Tuning the mean nearest-neighbour distance of ZrHfTi2O8 (C222) by strain along [010] under uniaxial stress

At which strain along [010] under uniaxial stress does the mean nearest-neighbour distance of ZrHfTi2O8 (C222) come to 1.9745 Å, within 0.0008 Å? Calculations with PET-MAD-S 1.6 in UPET 0.3.1 answer this. Runs are available only at the following settings: -3, -1.5, 0, +1.5 and +3 %.

Starting at +3 %, the calculation gives 1.9895 Å. At this point the value is too high. We know that stretching a crystal usually moves its atoms apart. Following that, the next choice is 0 %, and the result is 1.9823 Å. A linear estimate from the last two runs points to about -3.2 %. The run is made at -3 %, the nearest available setting, and yields 1.9742 Å. That is within the tolerance, so the search ends here.